Dependence of the shear modulus of Si2N2O (Cmc2_1) on share of Si replaced by Ge

Calculations with the unnamed plane-wave code at the PBEsol level are used to find the share of Si replaced by Ge at which Si2N2O (Cmc2_1) has a shear modulus of 59.9 GPa ± 2.0 GPa. Calculations are available only at 0, 25, 50, 75 and 100 %.

At 0 %, the first calculation yields 92.7 GPa.
Result of the first run, at an extreme setting: too high. Settings on one side are therefore excluded, and 25 % is run next. It gives 83.4 GPa.
The change was in the right direction but short of the target. At 75 %, the result is 67.0 GPa.
A linear estimate based on the last two runs gives 97 %. The closest available setting is 100 %. It yields 59.9 GPa.
This is within the tolerance, and the search ends.

Each run is given below, in the sequence in which it was carried out.

| share replaced (%) | shear modulus (GPa) |
|---|---|
| 0 | 92.7 |
| 25 | 83.4 |
| 75 | 67.0 |
| 100 | 59.9 |